# Dependence of the lattice parameter b of W4MoC5 (Cm) on the pressure

Calculations with PET-MAD-S 1.6, performed in UPET, are used to find the pressure at which W4MoC5 (Cm) has a lattice parameter b of 2.875 Å, allowing a deviation of 0.006 Å. Calculations are available only at the settings 0, 5, 10 and 20 GPa.

Starting at 0 GPa, the calculation produces 2.921 Å.

The value so far is too high. Since pressure usually shortens the lattice parameters, the next run used 10 GPa, which gave 2.887 Å.

A further step in the same direction is needed, as the target was not yet reached. At 20 GPa, the result is 2.855 Å.

Between the neighbouring settings 10 GPa and 20 GPa, the result passes the target of 2.875 Å, but neither setting gives a value within the tolerance. The closest result, 2.887 Å, belongs to 10 GPa. A linear estimate between the two puts the target at about 13.8 GPa.

The table below lists all runs described above, in the order in which they were carried out.

| pressure (GPa) | b (Å) |
|---|---|
| 0 | 2.921 |
| 10 | 2.887 |
| 20 | 2.855 |